**Searching crystals of space group I-42d that contain tellurium for a wanted maximum zone-centre phonon frequency without LO shift**

Which of 10 crystals of space group I-42d that contain tellurium has a maximum zone-centre phonon frequency without LO shift of 199.88 cm⁻¹, within 6.00 cm⁻¹? The maximum zone-centre phonon frequency without LO shift is calculated with PET-MAD-S 1.6 in UPET, one candidate at a time. The mean atomic mass of each candidate is already known and is listed below:

```
candidate	mean atomic mass (u)
YCuTe2	102
GaAuTe2	130
AlAgTe2	98
ScCuTe2	91
Ga2GeTe	85
AlAuTe2	120
InAuTe2	142
InCuTe2	108
Cu2TeS	72
NaAlTe2	76
```

Among crystals of space group I-42d that contain tellurium, earlier results show that a higher mean atomic mass mostly goes with a lower maximum zone-centre phonon frequency without LO shift. We use this to choose the next candidate. First, Ga2GeTe is calculated, giving 294.90 cm⁻¹. The result is too high, so the search moves to a higher mean atomic mass. For AlAuTe2, with 120 u, the value is 307.63 cm⁻¹. For AlAuTe2, the value moved the wrong way. The mean atomic mass alone does not decide the outcome, so we keep going. Since the result is too high, we pick a crystal with a higher mean atomic mass, namely InAuTe2 (142 u), and get 162.79 cm⁻¹. Next, a linear estimate from the last two results gives a mean atomic mass of about 136 u, so GaAuTe2 (130 u) is calculated. It gives 196.74 cm⁻¹. Since the result lies within the tolerance, the search is over and this crystal is the one sought.